## Adjusting the thickness of a film with (110) faces until CsI (CsCl type) has the wanted band gap

For CsI (CsCl type), I look for the thickness of a film with (110) faces at which the band gap comes to 5.161 eV, within 0.005 eV, using PBE0@PBE in GPAW. These values use structures that I first relax with PBEsol. Keep in mind that the setup allows 9.6, 12.7, 15.9 and 19.1 Å and nothing else.

The first run, at 15.9 Å, gives 5.170 eV. The value is too high. With only one run I cannot tell the direction, so I try 12.7 Å next and get 5.158 eV. That result is close enough to 5.161 eV, and the search ends after two runs.